**Searching crystals of space group P4/mmm that contain nickel for a given longitudinal speed of sound**

Out of 12 crystals of space group P4/mmm that contain nickel, we want the one with a longitudinal speed of sound of 5.94 km/s, give or take 0.10 km/s. Each candidate gets its own PET-OMat-S run in UPET.

Each candidate has a known volume per atom from earlier calculations. They are listed below.

```
candidate	volume per atom (Å³)
Al4Co4NiRu	11.93
NiPt2Re	14.35
In4NiCu	20.78
Mn4In5Ni	17.11
CoNi	10.82
In4NiAu	22.35
FeCoNi2	11.00
Al3CdNi12	11.66
Mn5Ni2Pt3	13.90
NiPd2Sn	15.37
In4NiAg	22.49
FeNi6Sb	11.98
```

Here is a useful trend. Among crystals of space group P4/mmm that contain nickel, when the volume per atom is larger, the longitudinal speed of sound is mostly lower. Earlier results show this. We follow it. First candidate: NiPd2Sn. Result: 4.65 km/s. That's below the target. We go for a smaller volume per atom: FeCoNi2, with 11.00 Å³. Result: 5.95 km/s. That is close enough to 5.94 km/s. We are done after two runs.